**Ba2ZnMoO6 (Fm-3m): choosing the pressure to obtain a given maximum zone-centre phonon frequency without LO shift**

For Ba2ZnMoO6 (Fm-3m), the aim is a maximum zone-centre phonon frequency without LO shift of 739.3 cm⁻¹, within 4.0 cm⁻¹, and the quantity to be varied is the pressure. The calculations were carried out at the PBE level in VASP. Calculations are, however, available only at 0, 4, 8, 12 and 16 GPa, so the answer must be drawn from these settings alone.

Starting at 4 GPa, one obtains 762.2 cm⁻¹. The value exceeds the target. Since one run alone does not reveal the direction of change, a further calculation is performed at 0 GPa, yielding 737.9 cm⁻¹.

This falls within the tolerance, and the search concludes after two runs. Interpolation indicates that exactly 739.3 cm⁻¹ lies at about 0.23 GPa.